## Looking for the share of Zn replaced by Cd that gives Mg3Zn2O5 (R-3m) the wanted band gap

Goal for Mg3Zn2O5 (R-3m): find the share of Zn replaced by Cd at which its band gap reaches 2.28 eV, within 0.05 eV. We calculate this with PBE in VASP 6.6.1. The available settings are limited to 0, 25, 50, 75 and 100 %, and the answer must be sought among these.

We started at 0 % and got 2.66 eV. Since the first run already used an extreme setting and its value was too high, the search can only move one way. 50 % is next and gives 2.01 eV. From a straight line through the two latest results, the target should be near 29 %. At 25 %, the closest option, the result is 2.29 eV. That matches 2.28 eV within the tolerance. Search finished.